To establish the strain along [001] under uniaxial stress that gives MgF2 (rutile) a transverse strain of −0.291 %, within 0.050 %, a series of PBE+D3(BJ) calculations is run in VASP. Calculations are available only at -2, -1, +1 and +2 %.

A first calculation at −1 % yields 0.277 %. Because a crystal that is stretched in one direction usually shrinks across it, a value that is too high points to +1 % as the next setting. This run gives −0.273 %. The value is thus close enough to the target of −0.291 %, and the search concludes.